To find at which strain along [100] under uniaxial stress the density of SiGe5P6 (Cm) comes to 3.996 g/cm³, within 0.006 g/cm³, we ran calculations with PBE+D3(BJ) in GPAW 26.7.0. Runs are possible at -1.2, 0, +1.2 and +2.4 % and at no other setting.

The first run, at 0 %, gives 4.072 g/cm³. The value so far is too high. Since stretching a crystal usually lowers its density, the next run moves to +1.2 %, which gives 4.034 g/cm³. The straight line through the last two points crosses the target at about +2.4 %. Running at +2.4 %, the closest available setting, gives 3.994 g/cm³. This is within the tolerance, so the search ends here after three runs.